**Finding a chosen band gap in one of the crystals that contain antimony**

Which of 10 crystals that contain antimony has a band gap of 4.572 eV, within 0.050 eV? The band gap is calculated for one candidate at a time, with PBE0 in VASP. The crystal structures were relaxed beforehand with r2SCAN. Candidates and their known mean atomic mass:

```
candidate	structure	mean atomic mass (u)
In5SbAs4	I-4m2	99.6
Al2Ga6In4Sb9As3	Cm	93.8
InAlSb2	R3m	96.3
AlGaIn4Sb6	Cm	107.2
ScPb2SbO6	Fm-3m	67.7
AlInSbAs	P3m1	84.6
Y4Sb2Te3	P-43m	109.1
Zn4Sn4SbP7	P1	67.2
AlGa6In5Sb9As3	Cm	97.5
Al6Sb5As	Cm	70.5
```

Among crystals that contain antimony, a higher mean atomic mass mostly goes with a smaller band gap. This is known from earlier results. The search uses it to pick candidates.

Starting candidate: AlGaIn4Sb6, with 1.096 eV.

The value is too low, so the search moves to a lower mean atomic mass. ScPb2SbO6 has 67.7 u, and its result is 4.586 eV.

This is the crystal the search was for. The search ends.